### Finding the share of Se replaced by O that gives ZnSe (zinc blende) a target volume per atom

At which share of Se replaced by O does the volume per atom of ZnSe (zinc blende) come to 16.4 Å³, within 0.5 Å³? Calculations with PBEsol in VASP answer the question. A run is possible at 0, 25, 50, 75 and 100 %, and at no setting in between or beyond.

The first run, at 100 %, gives 11.8 Å³. The search opens at the extreme setting, and the result falls short of the target. Settings on one side are all that is left, and the next run, at 50 %, yields 16.5 Å³.

The result is close enough to the target, and no further run is needed. Between the runs, interpolation reaches exactly 16.4 Å³ at roughly 51.1 %.